The task is to find, among 13 crystals of space group I-4m2, one with a formation energy of −0.5029 eV/atom to within 0.1000 eV/atom. I run PBE in VASP 6.6.1 for one candidate after another. Earlier calculations provide the volume per atom for all candidates, as follows.

| candidate | volume per atom (Å³) |
|---|---|
| AlGa2Bi2N | 24.6 |
| BaGaCuP2 | 20.9 |
| ErTaO4 | 14.9 |
| In5AsP4 | 27.1 |
| Al5As2P3 | 21.9 |
| ScGeSbTe4 | 31.2 |
| BaNiCuP2 | 19.1 |
| HfNbSi2O8 | 10.9 |
| Hg5TeSe2S2 | 30.4 |
| ZrHf2SiO8 | 12.3 |
| HfSi2PbO8 | 11.5 |
| ZrGeO4 | 12.8 |
| Ti4CS | 15.5 |

In earlier results for crystals of space group I-4m2, the formation energy was mostly higher when the volume per atom was larger. This guides the search.

1. First I calculate ZrGeO4 and get −2.4398 eV/atom.
2. That is too low, so I take a crystal with a larger volume per atom next: AlGa2Bi2N, whose volume per atom is 24.6 Å³. It gives 0.3044 eV/atom.
3. From the last two results, a linear estimate puts the target at a volume per atom of about 21.1 Å³. Among the remaining crystals, BaGaCuP2 is closest with 20.9 Å³. It gives −0.5809 eV/atom.

The result lies within the tolerance, so this crystal is the one sought.